Calculations with PBE+D3(BJ) in VASP were used to determine the strain along [1-100] under uniaxial stress at which the transverse strain of Hf4TeSe6S (P3m1) reaches 0.43 %, within 0.06 %. No settings other than -3, -1.5, +1.5 and +3 % were considered in the calculations.

A first run is made at -1.5 %. It gives 0.27 %. The next run used -3 %, which gave 0.56 %. This setting was chosen on the side indicated by physics, since a crystal that is stretched in one direction usually shrinks across it and the preceding value was too low. Between the neighbouring settings -3 % and -1.5 % the result passes through the target 0.43 %, but neither setting gives a value within the tolerance. A straight line through the two results meets the target at about -2.3 %. The closer setting is -3 %, with 0.56 %.